Finding the share of Cl replaced by Br at which CsGeCl3 (R3m) reaches a target density

Sought: the share of Cl replaced by Br that brings the density of CsGeCl3 (R3m) to 3.89 g/cm³, within 0.04 g/cm³. Each run uses PBE in ABINIT. Runs are restricted to 0, 33.3, 66.7 and 100 %, and the search is confined to these settings.

Starting at 66.7 %, the result is 3.64 g/cm³.

Too low, but the direction is not yet clear from a single run. A second run at 0 % gives 3.07 g/cm³.

A linear estimate puts the target at roughly 96 %, so the next run is at 100 %, the closest setting. It gives 3.90 g/cm³.

That result is within the tolerance, and the search stops after three runs.